**Tuning the density of FeSe2 (Pnnm) by strain along [001] under uniaxial stress**

This section determines the strain along [001] under uniaxial stress at which the density of FeSe2 (Pnnm) reaches 7.55 g/cm³, within 0.01 g/cm³. The answer is obtained from LDA calculations in GPAW. The available runs are restricted to the settings -2, -1, 0, +1 and +2 %.

The initial run is made at 0 % and gives 7.63 g/cm³.
The last value was too high. Because stretching a crystal usually lowers its density, the search continued at +2 %, where the value is 7.55 g/cm³.
This meets the target within the tolerance, and the search is concluded.